# Se (P3_221): the share of Se replaced by Te needed for a target lattice parameter c

Calculations with PBE+D3(BJ) in GPAW determine at which share of Se replaced by Te the lattice parameter c of Se (P3_221) reaches 5.1348 Å, to within 0.0010 Å. Calculations are available only at 0, 1.85, 3.7 and 5.56 %.

A first calculation at 3.7 % returns 5.1587 Å.

This is too high, and a single run does not show which way to go. A second run at 0 % gives 5.1353 Å. The result lies close enough to 5.1348 Å, within the tolerance, and the search is complete.